**Finding the biaxial strain in the (001) plane at which YHg (CsCl type) reaches a set volume per atom**

For YHg (CsCl type), the biaxial strain in the (001) plane is sought that brings the volume per atom to 24.33 Å³, within 0.02 Å³, using vdW-DF-cx calculations in SIESTA. The accessible settings are limited to -2, -1, 0, +1 and +2 %.

Starting at -1 %, the value is 24.05 Å³.

The value so far is too low. Since stretching a crystal usually gives it more volume, the next run uses +1 %, which gives 24.34 Å³. The value falls within the tolerance, and no further runs are needed.